## Screening of crystals of three elements for a target density

The question addressed is which of 11 crystals of three elements has a density of 10.423 g/cm³, within 0.200 g/cm³. The density is calculated one candidate at a time with PET-OMat-S in UPET.

The following table gives the mean atomic mass, already known, for each candidate.

\begin{tabular}{lrr}
\hline
candidate & structure & mean atomic mass (u) \\
\hline
Fe3Co3Pt2 & P-4m2 & 92 \\
AgGaS2 & Ama2 & 60 \\
Ga4InN5 & I-4m2 & 46 \\
Mn3FeNi4 & P4/mmm & 57 \\
YIn5N6 & C2/m & 62 \\
CsCo2As2 & I4/mmm & 80 \\
Al5Cu3Ir & Imm2 & 58 \\
NiPd2Sn & P4/mmm & 98 \\
Zn2NiHg & P4/mmm & 98 \\
ScInN2 & I4\_1/amd & 47 \\
Ru2SiGe3 & P3m1 & 75 \\
\hline
\end{tabular}

Earlier results for crystals of three elements show that those with a higher mean atomic mass mostly have a higher density. This trend is used to guide the choice of candidates. A first calculation was made for Mn3FeNi4, giving 7.875 g/cm³. To bring the result up, a candidate with a higher mean atomic mass is needed. The next calculation is for CsCo2As2, with a mean atomic mass of 80 u, and gives 6.024 g/cm³. With CsCo2As2, the result moved in the wrong direction, contrary to the rule of thumb. The mean atomic mass alone is evidently not decisive, and the search was carried on. Since the result was too low, NiPd2Sn was chosen next for its higher mean atomic mass of 98 u. A value of 10.543 g/cm³ was obtained. This is the crystal that was looked for, and no further candidates are examined. In total, three runs were required.